Search over pressure for a prescribed lattice parameter a of Cu (fcc)

Objective: find the pressure at which the lattice parameter a of Cu (fcc) reaches 3.5885 Å within 0.0020 Å. Each run is a PET-OMat-S calculation in UPET. Runs are available only at the following settings: 0, 1.5, 3 and 4.5 GPa.

Run 1, at 0 GPa: 3.6121 Å. As pressure usually shortens the lattice parameters, a value that is too high indicates on which side to continue. The next run uses 1.5 GPa and yields 3.6000 Å.

A straight line through the two most recent results crosses the target at approximately 2.9 GPa. Calculated at 3 GPa: 3.5886 Å. This is within the tolerance, and the search ends.